### Adjusting share of Sn replaced by Sr to reach a chosen bulk modulus in SnTe (rock salt)

Aim of this series: the share of Sn replaced by Sr giving SnTe (rock salt) a bulk modulus of 41.34 GPa within 0.60 GPa, found from runs with PET-OMAD-S in UPET. Runs were possible only at 0, 25, 75 and 100 %.

First run at 0 %: 43.53 GPa. The result of the first run, made at an end of the range of settings, was too high. That left only the settings on one side. 75 % was tried next and gave 36.85 GPa. From a straight line through the last two points, the target lay at about 25 %. At 25 %, the nearest available setting, the result was 41.68 GPa. The search ended here, since the result was inside the tolerance. Total: three runs.